The goal is a crystal with a minimum direct gap of 1.414 eV, within 0.200 eV, from among 9 crystals that contain hafnium. Each candidate is computed separately using SCAN in VASP.

Earlier calculations provide the following formation energy for the candidates.

| candidate | formation energy (eV/atom) |
|---|---|
| Mg4HfSiO8 (F-43m) | −3.2170 |
| HfO2 (Pca2_1) | −3.9044 |
| Ba2HfTiO6 (Fm-3m) | −3.6253 |
| Hf4NiPt3Ge4 (R3m) | −1.1662 |
| HfPbBi2O6 (Pmm2) | −1.8150 |
| BaSrHf2O6 (Fm-3m) | −3.7461 |
| HfSiO4 (F-43m) | −3.3273 |
| BaHfAs2O8 (P-3m1) | −2.4521 |
| BaHfN2O8 (P-3m1) | −1.4435 |

Earlier results for crystals that contain hafnium show that those with a higher formation energy mostly have a smaller minimum direct gap. This guides the choice.

The first candidate is Mg4HfSiO8. Its minimum direct gap comes out as 5.276 eV. Since the value is too high, the search moves to a higher formation energy. BaHfN2O8, with −1.4435 eV/atom, gives 3.702 eV. The value lies above the target. Next comes Hf4NiPt3Ge4, which has a higher formation energy, namely −1.1662 eV/atom, and gives 1.501 eV. The result matches the target of 1.414 eV within the tolerance. This crystal is the one looked for.